To find the pressure at which AlIn2As2P (Cm) has a lattice parameter b of 4.104 Å (within 0.004 Å), calculations were run with LDA using VASP. Within this data set, results can only be looked up at 0, 1.5, 3 and 4.5 GPa.

A first run is made at 0 GPa. It gives 4.130 Å. So far the value is too high. It is known that pressure usually shortens the lattice parameters. This points to 1.5 GPa as the next setting, and the run there gives 4.102 Å. That lies close enough to the target of 4.104 Å, so no further runs are needed.